# Effect of pressure on the volume per atom of LuNbO4 (P-4m2)

The question is at which pressure the volume per atom of LuNbO4 (P-4m2) reaches 11.211 Å³, within 0.030 Å³. We answer it with r2SCAN calculations in VASP. Only the settings 0, 2.5, 5, 7.5 and 10 GPa can be used here, so any value in between has to be judged from these runs.

We start at 7.5 GPa. This gives 10.808 Å³. The current value is too low, and pressure lowers the volume per atom. This points to 2.5 GPa as the next setting. The run gives 11.070 Å³. A straight line through the last two runs reaches the target at about −0.2 GPa. The nearest available setting is 0 GPa, which gives 11.215 Å³. This falls inside the tolerance, so no further runs are needed. In total the search took three runs.